Among 12 crystals that contain cerium, one is wanted with a mean nearest-neighbour distance of 2.055 Å, give or take 0.030 Å. The mean nearest-neighbour distance comes from SevenNet-0 calculations in SevenNet 0.13.0, run for one candidate at a time. The table below gives the known mean atomic mass for each candidate.

```
candidate     structure  mean atomic mass (u)
CePd2Si2         I4/mmm                  81.8
CeZnCuO4           I4mm                  47.6
CeGa6Pd          P4/mmm                  83.1
CeSb          rock salt                 130.9
Na2CeTe2F          Cmmm                  76.7
Ce2SO2            P-3m1                  68.9
CeAu2Si2         I4/mmm                 118.0
CeNi2Si2         I4/mmm                  62.7
CeO2           fluorite                  57.4
Ce2YScO6           P3m1                  51.0
CeSO       half-Heusler                  62.7
CeSnO4             C2/c                  53.8
```

As a guide, earlier results show that crystals that contain cerium with a higher mean atomic mass mostly have a larger mean nearest-neighbour distance.

The first crystal calculated is CeSb. Its mean nearest-neighbour distance is 3.187 Å. That is above the target. Next comes CeZnCuO4, with a lower mean atomic mass of 47.6 u, and it gives 2.043 Å. That is close enough to 2.055 Å, which makes this the crystal the search was after.